This section reports on a search among 13 crystals that contain zinc for one with a volume per atom of 12.634 Å³, with a tolerance of 0.500 Å³. Each candidate is calculated in turn with PBEsol in GPAW. The search can draw on the mean atomic mass, which is known for each candidate and listed below.

\begin{tabular}{lr}
\hline
candidate & mean atomic mass (u) \\
\hline
ZnAu2GeS4 (I-42m) & 82.5 \\
KZn9Co2 (P6/mmm) & 62.1 \\
Zn2Cd2TeSe3 (Cm) & 90.0 \\
MnZn3Te3Se (Amm2) & 89.1 \\
Sr2ZnMoO6 (Fm-3m) & 43.3 \\
Zn2AsI (P-6m2) & 83.1 \\
ZnCdAsI (R3m) & 94.9 \\
Mn3Zn2Au (P-3m1) & 82.1 \\
ZnCdO2 (P-4m2) & 52.4 \\
Zn6Te3SeS2 (P31m) & 76.5 \\
Na2Zn2SiSe (P4mm) & 47.3 \\
Zn2HgSe3 (Imm2) & 94.7 \\
ZnHg3 (I4/mmm) & 166.8 \\
\hline
\end{tabular}

For crystals that contain zinc, a higher mean atomic mass has mostly been accompanied by a larger volume per atom in earlier results. This relation is used to direct the search.

The search started from ZnHg3, for which the calculated volume per atom is 20.786 Å³.

The last result is too high, so a crystal with a lower mean atomic mass was taken next: ZnCdAsI, with a mean atomic mass of 94.9 u. It gave 30.182 Å³.

Contrary to the guiding tendency, ZnCdAsI led away from the target, which suggests that factors other than mean atomic mass play a part. Further candidates are examined below. Because the result is too high, a candidate with a lower mean atomic mass followed, namely Sr2ZnMoO6 with 43.3 u. The calculated value is 12.330 Å³.

As this agrees with the target of 12.634 Å³, the crystal in question is the one sought, found after three runs.